**The maximum zone-centre phonon frequency without LO shift of crystals that contain zinc and a search for a target value**

Which of 15 crystals that contain zinc has a maximum zone-centre phonon frequency without LO shift of 276.01 cm⁻¹, within 20.00 cm⁻¹? I calculate the maximum zone-centre phonon frequency without LO shift with SevenNet-l3i5 in SevenNet 0.13.0, one candidate at a time. From earlier calculations I already know the bulk modulus of each candidate:

| candidate | bulk modulus (GPa) |
|---|---|
| HfZnIn2O6 (R-3) | 131.45 |
| Zn3Ru2 (P4_132) | 126.38 |
| Na2NbZnO4 (P-6m2) | 62.49 |
| ZnHgSe2 (P3m1) | 47.22 |
| Zn4CdGeO6 (Cm) | 99.97 |
| ZnAg2GeSe2S2 (Fmm2) | 50.44 |
| ZnSe (zinc blende) | 58.11 |
| Mg3Zn2CdO6 (P3m1) | 113.32 |
| Zn7Se5S2 (R3m) | 62.01 |
| Hf2ZnO5 (Cmcm) | 150.31 |
| ErZnPb (half-Heusler) | 65.25 |
| Zn2SnTeSe2 (P-3m1) | 54.08 |
| Zn3CdO4 (Cm) | 119.35 |
| Zn5TeSe2S2 (Imm2) | 59.07 |
| MgZn3Cd2O6 (R3) | 109.61 |

For crystals that contain zinc, earlier results suggest that the maximum zone-centre phonon frequency without LO shift is mostly higher where the bulk modulus is higher. I let this guide the search. For Zn7Se5S2, the first crystal I calculate, the result is 300.49 cm⁻¹. Too high, so the next candidate should have a lower bulk modulus. I pick ZnSe, with 58.11 GPa, which gives 185.92 cm⁻¹. Since the value is too low, I choose a crystal with a higher bulk modulus, namely Zn5TeSe2S2 at 59.07 GPa. Its result is 285.24 cm⁻¹. With this crystal I have found the one with 276.01 cm⁻¹, after three runs in all.